For LiTaO3 (R3c), the strain along [0001] under uniaxial stress giving a minimum direct gap of 3.92 eV within 0.01 eV is located with PBE calculations in CP2K. Prior to these calculations, the structures were relaxed with PBEsol. Runs exist for -1.6, -0.8, 0, +0.8 and +1.6 % and for no other setting.

A first run at 0 % gives 3.89 eV.

The result is below the target. To find the direction, a second run is made at -0.8 %, which gives 3.92 eV.

The result matches the target of 3.92 eV within tolerance, and no further runs are needed.